### Which share of In replaced by Al brings Y2Sc3In3N8 (Pmm2) to the target formation energy?

We want the share of In replaced by Al that brings the formation energy of Y2Sc3In3N8 (Pmm2) to -1.2412 eV/atom, allowing 0.0300 eV/atom either way. Calculations with PET-OMat-S in UPET settle this. We can only run the calculation at 0, 33.3, 66.7 and 100 %.

At 66.7 %, the first run gives -1.3046 eV/atom. We are below the target but do not yet know which way to go, so we also run at 33.3 %. That gives -1.1746 eV/atom. The target of -1.2412 eV/atom lies between the results for 33.3 % and 66.7 %, which are neighbouring settings, but neither is within the tolerance. The closer one is 66.7 %, with -1.3046 eV/atom. A straight line between the two results reaches the target at about 50 %.